# Progress on adjusting thickness of a film with (0001) faces to bring the work function of TaGe2 (P6_222) to a target value

The question for TaGe2 (P6_222) is at which thickness of a film with (0001) faces its work function reaches 4.365 eV, within 0.004 eV. We answer it with r2SCAN calculations in VASP. We did not relax the structures with the same method. They had been relaxed with PBEsol before these calculations. We can run the calculation at 4.5, 6.7, 9 and 11.2 Å, but not at settings between these values.

The search begins at 6.7 Å, with a result of 4.351 eV. That is too low, and one run does not tell us which way to go, so we made a second run at 4.5 Å. It gives 4.234 eV. That moved away from the target, so we turned around and ran 9 Å, which gives 4.365 eV. This lies close enough to the target value of 4.365 eV, so no further runs are needed.